Tuning the band gap of SiO2 (C2) through the biaxial strain in the (001) plane

The band gap of SiO2 (C2) is to be brought to 6.22 eV, within 0.01 eV, by choice of the biaxial strain in the (001) plane. Runs at several settings are calculated with rSCAN in VASP. The calculations were done on structures that had previously been relaxed with PBEsol. The runs are restricted to -1.5, 0, +1.5 and +3 %.

The search is started at +1.5 %, where 6.31 eV results.

Too high a value is found, but one run does not show the direction. A second run at 0 % gives 6.37 eV.

Linear estimation from the last two runs points to about +3.7 %, so +3 % is used as the nearest setting. This yields 6.22 eV.

With this, the target of 6.22 eV is met within the tolerance, and the search is ended.